The aim is to find the number of layers at which GaS (P6_3/mmc) has an ionisation energy of 6.32 eV (tolerance 0.03 eV). Calculations were run with HSE06@PBE in GPAW. The calculations use structures previously relaxed with a different method, PBE+D3(BJ). The available settings are limited to 1, 2, 3 and 4 layers.

Run 1 is at 4 layers and gives 6.22 eV. An undershoot at the very first run, which used the outermost setting, leaves a single direction open. Moving one step in that direction, to 2 layers, gives 6.49 eV. With 2 layers and 4 layers on either side of the target, 3 layers is chosen in between, yielding 6.33 eV. The value is accepted, being within the tolerance, and the search ends.

Each run mentioned above appears in the table that follows, listed in the order in which it was carried out.

```
layers  ionisation energy (eV)
4                         6.22
2                         6.49
3                         6.33
```